### Control of minimum direct gap in Sn4SeS7 (R3m) by biaxial strain in the (10-10) plane

For Sn4SeS7 (R3m), we seek the biaxial strain in the (10-10) plane that yields a minimum direct gap of 0.60 eV to within 0.01 eV, by means of LDA calculations in SIESTA 5.4.2. No settings other than -2.4, -1.6, -0.8 and 0 % were included in the calculations.

The search begins at 0 %, where the value is 0.73 eV. The starting setting lay at the end of the available range and produced a value that was too high. Only settings on one side are thus admissible, and -1.6 %, tested next, gives 0.59 eV.

As this matches 0.60 eV within the tolerance, the procedure is complete after two runs. The interpolated setting for exactly 0.60 eV is approximately -1.486 %.